## Search for a band gap target among crystals that contain tellurium

Problem: which of 11 crystals that contain tellurium has a band gap of 1.850 eV within 0.040 eV? The band gap is calculated one candidate at a time with PBEsol+D3 in SIESTA 5.4.2. The atomic positions and cell shapes come from an earlier relaxation with r2SCAN. Known mean atomic mass of the candidates:

```
candidate	mean atomic mass (u)
Cd8Te3Se4S (P3m1)	101.88
Cd2TeSe (P3m1)	107.85
Cd5Te4Se (I-4m2)	115.14
Mg2Cd3Te5 (R3m)	102.38
AlGaAg2Te4 (I-4)	102.86
GaAgTe2 (I-42d)	108.20
K2TeBr6 (Fm-3m)	76.14
Cd6TeSe3S2 (Pm)	91.92
Mg3ZnCd2Te6 (Cm)	94.06
Zn5HgTe6 (Cm)	107.76
AlAgTe2 (I-42d)	97.51
```

Earlier results for crystals that contain tellurium show that those with a higher mean atomic mass mostly have a smaller band gap. This guides the choice of the next candidate. Run 1: Zn5HgTe6, 0.919 eV. The value is below the target, which calls for a lower mean atomic mass. Cd6TeSe3S2, at 91.92 u, gives 0.385 eV. The result for Cd6TeSe3S2 moved away from the target, contrary to the rule of thumb, so the mean atomic mass does not determine the outcome alone. The search continues. Since the value lies below the target, K2TeBr6 is chosen for its lower mean atomic mass of 76.14 u. It yields 1.852 eV. With this result the crystal matches the target of 1.850 eV within the tolerance, and the search stops.